For H2C4SN (P2_1/c), the pressure is varied until the lattice parameter c comes within 0.04 Å of 6.48 Å. All runs use HSE06+D3 in VASP. The choice of setting is limited to 0, 1.5, 3, 4.5 and 6 GPa.

The first run, at 0 GPa, gives 7.20 Å. The last result was too high. The choice of the next setting follows from the fact that pressure usually shortens the lattice parameters. That setting is 1.5 GPa. It yields 6.85 Å. By a straight line through the last two results, the target lies at about 3.1 GPa. 3 GPa is the nearest setting that can be used. It gives 6.62 Å. The last two points, joined by a straight line, meet the target at about 3.9 GPa. The closest setting on offer is 4.5 GPa. There the value is 6.48 Å. That is within the allowed distance from 6.48 Å. The search is complete.